# Tuning the density of CsPbBr2Cl (P4/mmm) through the biaxial strain in the (100) plane

For CsPbBr2Cl (P4/mmm), the biaxial strain in the (100) plane is varied until the density reaches 4.415 g/cm³ within 0.010 g/cm³. Each run is a SevenNet-0+D3(BJ) calculation in SevenNet 0.13.0. No values are stored for settings other than -1.6, -0.8, 0, +0.8 and +1.6 %.

A first calculation at -0.8 % yields 4.504 g/cm³. The value so far is too high. Since stretching a crystal usually lowers its density, the next run uses 0 %, which gives 4.445 g/cm³. Moving the same way, only further, the next run is at +0.8 % and gives 4.387 g/cm³. Neither 0 % nor +0.8 % gives a result within the tolerance, even though these neighbouring settings enclose the target of 4.415 g/cm³. The better of the two is +0.8 %, at 4.387 g/cm³. A linear estimate between them puts the target at about +0.41 %.

All runs from the description above are collected here in the order of execution.

| strain (%) | density (g/cm³) |
|---|---|
| -0.8 | 4.504 |
| 0 | 4.445 |
| 0.8 | 4.387 |